This entry follows a search among 14 crystals that contain aluminium for a minimum direct gap of 3.244 eV, to within 0.100 eV. Each candidate was calculated in turn with WC in GPAW. The crystal structures were relaxed beforehand with PBE, a different method from the one used for the values here.

The mean atomic mass of every candidate is already known and is listed below.

```
candidate  structure  mean atomic mass (u)
Al6GaBP8       P-42m                 30.64
Al5GaN6         P3m1                 24.06
Al3Sb2As        P3m1                 66.56
AlN         wurtzite                 20.49
YAl2InN4          Cm                 39.21
LaYAl2O6      P4/mmm                 37.78
NbAlC2        P6_3mc                 35.98
Al6GaBN8       P-42m                 22.16
Al6GaBAs8      P-42m                 52.61
Al2GaInO6      P-3m1                 33.45
Al3AsP2         Imm2                 36.30
Al3Sb2As       P-4m2                 66.56
ScAlN2          R-3m                 24.99
LaYAl2O6         R32                 37.78
```

Earlier results for crystals that contain aluminium show that those with a higher mean atomic mass mostly have a smaller minimum direct gap. This guides the choice of the next candidate.

1. Starting with ScAlN2, the calculated minimum direct gap is 2.503 eV.
2. Below the target, so the search turns to a lower mean atomic mass. For AlN, with a mean atomic mass of 20.49 u, the result is 3.951 eV.
3. A straight line through the last two results puts the target at a mean atomic mass of about 22.69 u. Of the crystals left, Al6GaBN8 comes nearest (22.16 u), and it gives 3.180 eV.

So this is the crystal we were after, and no further candidates need checking.